Finding the biaxial strain in the (11-20) plane that gives LiTiS2 (P-3m1) the wanted Fermi velocity

I want to know at which biaxial strain in the (11-20) plane the Fermi velocity of LiTiS2 (P-3m1) comes to 3.567 ×10⁵ m/s, within 0.006 ×10⁵ m/s. To find out, I run PBE calculations in SIESTA. The settings at which I am able to carry out runs are -0.8, 0, +0.8 and +1.6 %.

At 0 % the calculation gives 3.556 ×10⁵ m/s. The value is too low. With only one run I cannot tell in which direction to move, so I try +0.8 % next and obtain 3.517 ×10⁵ m/s.

That moved the value away from the target, so I turn around and go to −0.8 %, which gives 3.584 ×10⁵ m/s. I have to stop here without a setting that works. The target, 3.567 ×10⁵ m/s, falls between the results for −0.8 % and 0 %, and these are adjacent settings. The nearer result belongs to 0 % (3.556 ×10⁵ m/s). Linear interpolation gives about −0.31 % for the target.